Goal: find the pressure at which the volume per atom of CaZr2PbO6 (Amm2) reaches 12.5 Å³, within 0.1 Å³. We run PBEsol calculations in SIESTA 5.4.2. The only settings we can calculate are 0, 4, 8 and 16 GPa.

We start at 0 GPa and get 13.7 Å³. So far the value is too high, and pressure lowers the volume per atom. This points to 4 GPa as the next setting. It gives 13.3 Å³.

The value moves toward the target but does not reach it, so we go further to 16 GPa: 12.5 Å³. The result falls within the tolerance, and the search ends.